Required strain along [001] under uniaxial stress for a given density of Ge2Sb2Te5 (Cm)

Goal: find the strain along [001] under uniaxial stress that brings the density of Ge2Sb2Te5 (Cm) to 5.832 g/cm³ within 0.008 g/cm³, using PBE calculations in VASP. For this check, calculations are possible at 0, +1, +2 and +3 % only, and I cannot add intermediate settings.

Starting point: +1 %, with a result of 5.849 g/cm³.

Status: the value is too high. From physics, stretching a crystal usually lowers its density. I therefore ran +2 % next, which returned 5.811 g/cm³. The search ends without a match. Between the neighbouring settings +1 % and +2 % the result crosses 5.832 g/cm³, but neither run is within tolerance. I record +1 % as the closest, with 5.849 g/cm³, and estimate by straight-line interpolation that 5.832 g/cm³ would be reached at about +1.4 %.